## Search among crystals of space group P-43m for a given heat capacity at 300 K

Goal: a heat capacity at 300 K of 23.3 J/(K·mol of atoms), within 0.1 J/(K·mol of atoms), among 12 crystals of space group P-43m. One candidate per run, calculated with PBEsol in VASP 6.6.1.

Each candidate is listed with its known mean atomic mass:

```
candidate    mean atomic mass (u)
Y3ScPt4Sb4                    132
ZrHf3Ni4Sn4                   111
Al3Ga5Au4                     101
Mg3ZnS4                        33
Mg3ZnTe4                       81
Be3CdTe4                       81
Mg3ZnO4                        25
In4BiP3                        95
Zn4Te3O                        83
Mg3ZnSe4                       57
Zn4SeS3                        55
Li4Mg3ZnAs4                    39
```

Within crystals of space group P-43m, candidates with a higher mean atomic mass have mostly shown a higher heat capacity at 300 K in earlier results, which directs the selection.

The first candidate is ZrHf3Ni4Sn4, with a heat capacity at 300 K of 23.8 J/(K·mol of atoms). Since the value is too high, the next candidate is Al3Ga5Au4, whose mean atomic mass is lower (101 u). Result: 24.4 J/(K·mol of atoms). Against the rule of thumb, Al3Ga5Au4 moved the result away from the target. Mean atomic mass alone does not decide, and the search goes on. To lower the result, Mg3ZnTe4 is tried, with a lower mean atomic mass of 81 u. It gives 23.7 J/(K·mol of atoms). Too high. A candidate with a lower mean atomic mass is next, Zn4SeS3 (55 u), which gives 22.9 J/(K·mol of atoms). The linear estimate from the last two results is a mean atomic mass of about 68 u. The closest candidate left is Mg3ZnSe4, at 57 u, which gives 23.2 J/(K·mol of atoms). This crystal is the match, found after five runs.